Target: a strain normal to the plane of 3.1 % for NbPd3 (I4/mmm), within 0.3 %. The biaxial strain in the (100) plane is varied, and each run is calculated with r2SCAN in VASP 6.6.1. The available settings are limited to -2.4, -1.2, +1.2 and +2.4 %.

A first run at -1.2 % gives 1.5 %.

The value so far is too low. Since a crystal that is stretched in a plane usually gets thinner across it, the next setting is -2.4 %, which gives 3.0 %. The result is within tolerance, which ends the search after two runs.